Which of the crystals of space group Imm2 has the Debye temperature we are after?

In this exercise, we search 10 crystals of space group Imm2 for one with a Debye temperature of 161.70 K, to within 6.00 K. Each candidate is calculated separately with PET-OMat-S in UPET. The following table shows the volume per atom for all candidates, known from earlier calculations.

```
candidate    volume per atom (Å³)
SiGe9                      23.526
GaInBP3                    19.013
GaIn2SbP2                  27.405
Hf3Nb2C2N3                 11.695
TaNbGe2BiSb                20.138
NbNiPt                     14.740
Cd3Te2Se                   34.091
Al4GaAs5                   23.599
Si3GeSn2                   25.749
In5AsP3N                   24.565
```

Among crystals of space group Imm2, earlier results show the Debye temperature mostly falling as the volume per atom rises: a larger volume per atom usually means a lower Debye temperature. This guides the search. We start with Al4GaAs5. Its Debye temperature is 368.64 K. The result is above the target. We therefore pick a crystal with a larger volume per atom, Cd3Te2Se (34.091 Å³), and get 165.06 K. That meets the target of 161.70 K within the tolerance, so this is the crystal we wanted.